## Tuning the band gap of CuBSe2 (I-42d) by pressure

Target: a band gap of 2.258 eV for CuBSe2 (I-42d), within 0.020 eV. The setting varied is pressure, and the band gap is calculated with HSE06 using VASP 6.6.1. Runs are available only at 0, 3, 6 and 12 GPa.

Run 1 was made at 0 GPa and gave 2.414 eV.
The first run used the setting at one end of the range, and its value came out too high. Only settings on one side remain, so 3 GPa is next. It gives 2.328 eV.
The next setting comes from a straight line through the last two runs, which hits the target at roughly 5.4 GPa. Nearest available is 6 GPa, with 2.249 eV.
The result meets the target (2.258 eV) within tolerance. Search complete.

For reference, the runs are tabulated here in the sequence in which they were carried out.

| pressure (GPa) | band gap (eV) |
|---|---|
| 0 | 2.414 |
| 3 | 2.328 |
| 6 | 2.249 |